At which share of Y replaced by Ni does the volume per atom of YAl (CsCl type) reach 22.333 Å³, within 0.500 Å³? Calculations with PBEsol in Quantum ESPRESSO answer this. Results can be obtained at 0, 25, 50, 75 and 100 % only.

A first calculation at 100 % yields 11.725 Å³. At the extreme setting of the first run, the value is too low. This leaves settings on one side only. The search moves to 50 %. It gives 17.312 Å³. A linear estimate from the last two runs puts the target at about 5 %. The closest setting on offer is 0 %. It gives 22.617 Å³. This is within the tolerance. The search ends.